At which pressure does the volume per atom of GeO2 (P6_222) reach 14.383 Å³, within 0.100 Å³? This was determined by PBEsol calculations in GPAW 26.7.0. Results can be obtained at 0, 4, 8 and 12 GPa, but not at intermediate or further settings.

The value obtained at 8 GPa, the starting point, is 15.218 Å³. So far the value is too high. It is known that pressure lowers the volume per atom. The search therefore continues with 12 GPa, and the result is 14.331 Å³. The tolerance is satisfied with this run, which concludes the search after two runs.